# Selection among films that contain oxygen by electron affinity

Candidates are calculated one after another until one has an electron affinity of 6.377 eV, within 0.200 eV. The pool holds 12 films that contain oxygen. The method is PBEsol in the unnamed plane-wave code.

Earlier calculations provide the band gap for all candidates. The table gives them.

| candidate | crystal structure | film | band gap (eV) |
|---|---|---|---|
| ZrGeO4(010) | Cmmm | 16.7 Å | 0.977 |
| LaSO(110) | Cmce | 10.7 Å | 1.717 |
| SiO2(0001) | P3_221 | 5.4 Å | 3.527 |
| ThSiO4(110) | I4_1/amd | 7.6 Å | 4.115 |
| MgGeO3(10-11) | R-3 | 4.1 Å | 2.816 |
| YGaO3(001) | C2/m | 18.1 Å | 1.670 |
| Sc2O3(11-20) | P-3m1 | 10.1 Å | 3.099 |
| ZrO2(001) | Pnma | 4.8 Å | 3.389 |
| ScInO3(11-20) | R3c | 10.8 Å | 2.110 |
| SrTa2O6(11-20) | P-31m | 7.9 Å | 4.243 |
| NiMoO4(110) | Cmcm | 4.7 Å | 0.164 |
| YNbO4(100) | P2_1 | 5.1 Å | 2.744 |

This search draws on earlier results for films that contain oxygen. In those, the electron affinity was mostly smaller when the band gap was larger. The next candidate is chosen accordingly.

1. First, ScInO3(11-20) is calculated. It gives 4.526 eV.
2. A result that is too low calls for a smaller band gap. The candidate ZrGeO4(010) has 0.977 eV. It yields 6.187 eV.

This crystal is the one that was looked for.